Which of 14 crystals that contain sulfur has a band gap of 9.31 eV, within 0.08 eV? The band gap is calculated with HSE06+D3 in VASP for one candidate at a time.

The table lists the mean atomic mass of each candidate, known beforehand.

```
candidate      structure  mean atomic mass (u)
MoS2            P6_3/mmc                  53.4
SnS2              P2_1/c                  60.9
Y2Bi2Te3S3            Pm                 107.5
WSeS                Imm2                  98.3
Mg2Sc2Te2S3        P-3m1                  54.4
BiS2                C2/m                  91.0
SiTeS               Ima2                  62.6
BiSb5Te3Se4S2         P1                 105.4
ZrHf3S8            P-3m1                  73.6
SF6                Im-3m                  20.9
In8Se7S              R3m                  94.0
Ga8Se5S3            P3m1                  65.6
WSeS               P-3m1                  98.3
PdPt3S8             R-3m                  79.0
```

For crystals that contain sulfur, earlier results indicate that band gaps mostly fall as mean atomic masses rise. Candidates are chosen accordingly. In8Se7S is calculated first: 1.24 eV. The value is too low. SF6, with a lower mean atomic mass of 20.9 u, comes next and gives 9.32 eV. With a target of 9.31 eV, this crystal meets the criterion, and no further crystals are needed.